Finding among crystals of four elements a crystal with a given minimum direct gap

Which of 15 crystals of four elements has a minimum direct gap of 1.458 eV, within 0.080 eV? The minimum direct gap is calculated for one candidate at a time with PBEsol in VASP 6.6.1. The table below lists the formation energy of each candidate, taken from earlier calculations.

```
candidate    structure  formation energy (eV/atom)
ScAl2InS6           R3                       -1.15
Sc3AlCd2O8        R-3m                       -2.80
AlGaCu2O4         Pnnm                       -1.77
TiSn2Pb3O9          Pm                       -1.79
Rb2HgSnTe4       I-42m                       -0.55
YScAlN3           Amm2                       -1.51
ScGaCu2Se4         I-4                       -0.69
YCu3Au2O6         C2/m                       -0.91
Ba8P4H2O        I4/mmm                       -1.07
Al3InCd2Se8         C2                       -0.71
Cd2WGeO6            R3                       -1.54
SrCaTi2O6         Pmm2                       -3.25
KMg2GaS4         I-42m                       -1.17
Cs2CuAgO2         C2/m                       -0.90
GaCuSeS            P-4                       -0.53
```

Earlier results for crystals of four elements show that those with a higher formation energy mostly have a smaller minimum direct gap. The next candidate is chosen with this in mind. For the first candidate, YCu3Au2O6, the calculation gives 0.761 eV. To bring the value up, the next candidate should have a lower formation energy. The choice is Cd2WGeO6, at -1.54 eV/atom, which gives 1.504 eV. This crystal is the one that was looked for, so the search ends here.